This memo reports a search for the strain along [010] under uniaxial stress at which MgGeO3 (Cmcm) has a volume per atom of 9.276 Å³, to within 0.007 Å³. All runs use PBEsol in the unnamed plane-wave code. Only the following settings can be checked: 0, +0.75, +1.5 and +2.25 %.

A first calculation at +2.25 % returns 9.323 Å³. So far the value is too high, and stretching a crystal usually gives it more volume. On that basis +1.5 % is next. Outcome: 9.273 Å³. This lies within tolerance of the target of 9.276 Å³, and the search ends after two runs.